Here the task is to find the biaxial strain in the (0001) plane that brings the strain normal to the plane of Zn8SeS7 (P3m1) to 0.43 %, with a tolerance of 0.09 %. The runs are done with MACE-MPA-0 in MACE 0.3.16. Keep in mind that the only settings I am able to compute are -1.5, -0.75, +0.75 and +1.5 %.

At -1.5 % I obtain 0.90 %.

The current result is too high. I use the fact that a crystal that is stretched in a plane usually gets thinner across it, so -0.75 % is the natural next step. It gives 0.45 %. This is near enough to 0.43 %, and the search is finished.